At which strain along a shortest lattice vector under uniaxial stress does the electron affinity of InSe (single layer) come to 4.39 eV, within 0.01 eV? This is determined with PBEsol in Quantum ESPRESSO. No settings other than -0.8, 0, +0.8 and +1.6 % were considered in the runs.

The first calculation, at +1.6 %, results in 4.43 eV. Since the value at the extreme setting was already too high, the search is limited to the settings on one side. +0.8 % is tried next and gives 4.39 eV. The target is thus met within the tolerance after two runs.